Among 10 crystals of space group P1, one with a formation energy of -0.24 eV/atom within 0.06 eV/atom is sought. The calculations use PBE in CP2K 2026.2, one candidate at a time. Earlier calculations already provide volume per atom for all candidates, summarised in this table.

| candidate | volume per atom (Å³) |
|---|---|
| Hf2TiGeO8 | 10.851 |
| Si3GeP4SeO | 20.783 |
| HfW3Se8 | 20.549 |
| Si3GeSeN4O | 13.382 |
| ZrHfSe2S2 | 32.533 |
| Y2AlGa2InN6 | 14.201 |
| GeSnTeSe | 29.970 |
| ZrHf3SiCN2 | 14.307 |
| LuGaAg2O4 | 14.402 |
| Hf2Sn2SeS7 | 21.377 |

Among crystals of space group P1, a larger volume per atom has mostly gone with a higher formation energy in earlier results, and the choice here follows this. A first calculation on Si3GeSeN4O yields -0.97 eV/atom. Too low. Next is Si3GeP4SeO, whose volume per atom of 20.783 Å³ is larger, with a result of -0.43 eV/atom. From the last two results, a straight line points to a volume per atom of about 23.387 Å³. Closest to that is Hf2Sn2SeS7, with 21.377 Å³, which gives -0.81 eV/atom. That is further from the target than before, so the volume per atom of Hf2Sn2SeS7 did not predict it well. The search continues. Since the result is too low, GeSnTeSe is chosen next for its larger volume per atom of 29.970 Å³, and it gives -0.25 eV/atom. With this result the crystal that was looked for has been found.